**Which biaxial strain in the (11-20) plane gives PdTeSe (P3m1) the wanted density**

To find the biaxial strain in the (11-20) plane at which PdTeSe (P3m1) has a density of 8.13 g/cm³ (within 0.02 g/cm³), I ran PBE+D3(BJ) calculations in VASP 6.6.1. We can run the calculations at -2, -1, 0, +1 and +2 % and at no other setting.

The first run is at +2 % and gives 7.90 g/cm³.

So far the value is too low. The next setting follows from the fact that stretching a crystal usually lowers its density, which points to +1 %. Its result is 7.96 g/cm³.

Linearly, the last two runs point to about -1.8 %. The nearest setting is -2 %, and the calculation there gives 8.21 g/cm³.

Drawing a straight line through the last two results gives roughly -1.0 %. The next run is at -1 %, the nearest available setting, and gives 8.12 g/cm³.

The value is acceptably close to 8.13 g/cm³, so no further runs are needed.